# A search among crystals that contain indium for a given volume per atom

The goal is a volume per atom of 27.1 Å³, within 0.2 Å³. We test 13 crystals that contain indium one by one, using PET-MAD-S 1.6+D3(BJ) in UPET 0.3.1.

We already know the mean atomic mass of all candidates. The table shows it.

| candidate | structure | mean atomic mass (u) |
|---|---|---|
| In8Te2Se5S | P3m1 | 100 |
| Zn2InCuSe4 | I-42m | 78 |
| GaIn2As2P | I-4m2 | 80 |
| GaInSe2 | R3m | 86 |
| In4Se3S | Cm | 91 |
| InAs | wurtzite | 95 |
| In4SeS3 | P3m1 | 79 |
| Ga2In2Sb2AsP | P1 | 90 |
| Ga3In3Sb2P4 | Cm | 77 |
| AlIn4P5 | R3m | 64 |
| InAs | zinc blende | 95 |
| YSc2InN4 | C2/m | 44 |
| Ga4InAs5 | I-4 | 77 |

This trend holds for crystals that contain indium in earlier results: a higher mean atomic mass mostly means a larger volume per atom. It guides the next choice.

1. The first candidate is AlIn4P5. Its volume per atom comes out at 24.3 Å³.
2. Since the value is too low, we try Ga4InAs5. Its mean atomic mass of 77 u is higher. The result is 23.5 Å³.
3. For Ga4InAs5, the value went the wrong way. The mean atomic mass alone does not decide the result. We continue. Since the value is too low, we try Ga2In2Sb2AsP. Its mean atomic mass of 90 u is higher. The result is 27.2 Å³.

This crystal is the one sought, and the search stops.